Protocol: setting the maximum atomic spin moment of Ti4FeCuIr2 (R-3m) through the biaxial strain in the (0001) plane

We look for the biaxial strain in the (0001) plane that brings the maximum atomic spin moment of Ti4FeCuIr2 (R-3m) to 0.696 μB within 0.040 μB, calculating with PBEsol in Quantum ESPRESSO. Within this protocol, a run can be made at each of -2.25, -1.5, -0.75 and 0 %, and at no setting outside this list.

Starting at -1.5 %, the result is 0.434 μB.

This is too low. One run does not show which way to move, so a second run is made at -2.25 %. It gives 0.000 μB.

The last two runs, joined by a straight line, point to roughly -1.05 %. The closest setting that can be used is -0.75 %, and it yields 0.713 μB.

The deviation from the target is now within the tolerance. The search therefore ends after three runs.